Calculations with PBEsol in the unnamed code are used to search 9 crystals that contain scandium. The target is a mean nearest-neighbour distance of 2.028 Å, with a tolerance of 0.030 Å. One candidate is calculated at a time. The mean atomic mass requires no new calculation. The table shows it for every candidate.

<table>
<tr><th>candidate</th><th>structure</th><th>mean atomic mass (u)</th></tr>
<tr><td>Sc2BiSbS4</td><td>C2</td><td>68.6</td></tr>
<tr><td>Sc2InF9</td><td>Cmmm</td><td>31.3</td></tr>
<tr><td>Sc3HfN4</td><td>Pm-3m</td><td>46.2</td></tr>
<tr><td>YScGa6N8</td><td>C2/m</td><td>41.5</td></tr>
<tr><td>Y3Sc2InSb6</td><td>P3m1</td><td>100.2</td></tr>
<tr><td>ScAu2</td><td>I4/mmm</td><td>146.3</td></tr>
<tr><td>ScZn2Al2InO8</td><td>C2/m</td><td>33.7</td></tr>
<tr><td>Sc3In2N5</td><td>C2/m</td><td>43.5</td></tr>
<tr><td>ScRhGe</td><td>P-62m</td><td>73.5</td></tr>
</table>

Among crystals that contain scandium, a higher mean atomic mass mostly goes with a larger mean nearest-neighbour distance. We use this to guide the search.

1. The starting candidate is ScRhGe. The value obtained is 2.594 Å.
2. This is too high. The next candidate should have a lower mean atomic mass. We take ScZn2Al2InO8, with a mean atomic mass of 33.7 u. It gives 1.964 Å.
3. A linear estimate from the last two results points to a mean atomic mass near 37.7 u. The closest candidate left is YScGa6N8, with 41.5 u. Its value is 2.051 Å.

The search is complete after three runs. This is the crystal sought.